The task is to find the strain along [0001] under uniaxial stress at which Al2Ga (CdI2 type) has a maximum zone-centre phonon frequency without LO shift of 252 cm⁻¹. A deviation of 2 cm⁻¹ is allowed. Each run is a calculation with PET-OMAD-S, done in UPET. A calculation is possible at -1.5, 0, +1.5 and +3 %, but at no other setting.

At 0 %, the first calculation gives 277 cm⁻¹.

We are too high, but one run cannot show the way. The next run is at +1.5 %. It gives 263 cm⁻¹.

By a linear estimate, the target is reached at about +2.7 %. We take +3 %, the nearest setting. The run gives 252 cm⁻¹.

This meets the target of 252 cm⁻¹ within the tolerance. The search took three runs.